## Finding the biaxial strain in the (001) plane that gives Ta3Pt5W2 (P4/mmm) a chosen volume per atom

This section searches for the biaxial strain in the (001) plane that gives Ta3Pt5W2 (P4/mmm) a volume per atom of 15.997 Å³, within 0.020 Å³, using PBE in CP2K. Only the settings -2.25, -1.5, -0.75 and 0 % can be used for runs.

At -1.5 %, the first calculation gives 15.711 Å³.

So far the result is too low, and stretching a crystal usually gives it more volume. The search therefore moves to -0.75 %, on the side that corrects this, and obtains 15.847 Å³.

A linear estimate based on the last two runs points to about +0.08 %. At 0 %, the closest setting available, we obtain 15.986 Å³.

The result is within the tolerance, which ends the search.